### Crystals that contain tantalum with a prescribed formation energy

Among 9 crystals that contain tantalum, the one sought has a formation energy of −2.158 eV/atom, allowing 0.080 eV/atom. Its formation energy is obtained candidate by candidate with PBEsol in VASP.

Below, the candidates appear with their mean atomic mass, which is known in advance.

| candidate | structure | mean atomic mass (u) |
|---|---|---|
| TaSbO5 | P1 | 54.67 |
| TaAlW2Mo4 | R-3m | 119.93 |
| TaW4Mo3 | Cmmm | 150.52 |
| TaRuN2 | P3m1 | 77.51 |
| TaPbP2Cl | Ima2 | 97.11 |
| TaCrSe4 | Cmmm | 91.47 |
| Ta3Nb3P4C2 | P-3m1 | 80.79 |
| Ti2TaVO8 | Cmm2 | 37.97 |
| Ta2W2CN3 | P3m1 | 97.95 |

The choice is guided by earlier results for crystals that contain tantalum: those with a higher mean atomic mass mostly have a higher formation energy.

1. For TaCrSe4, the first candidate, the calculation gives −0.477 eV/atom.
2. With the result too high, Ti2TaVO8 is chosen for its lower mean atomic mass of 37.97 u. It returns −2.910 eV/atom.
3. A straight line through the last two results puts the target at a mean atomic mass of about 54.51 u. Of the remaining candidates, TaSbO5 comes nearest (54.67 u) and gives −2.120 eV/atom.

This is the crystal the search was looking for, found after three runs.